The aim here is to find the pressure at which ZnCdF4 (Cmmm) has a band gap of 5.308 eV, within 0.005 eV. The band gap was calculated with HSE06@PBE in GPAW 26.7.0. All structures were taken from an earlier relaxation with PBEsol. Runs could be performed only at 0, 3, 6, 9 and 12 GPa.

We started at 3 GPa, which gives 5.345 eV. Because the value is too high and one run gives no direction, we made a second run at 0 GPa. This yields 5.306 eV. This is within the tolerance of the target, and the search ends here. Interpolation between the runs suggests that the value equals 5.308 eV at about 0.15 GPa.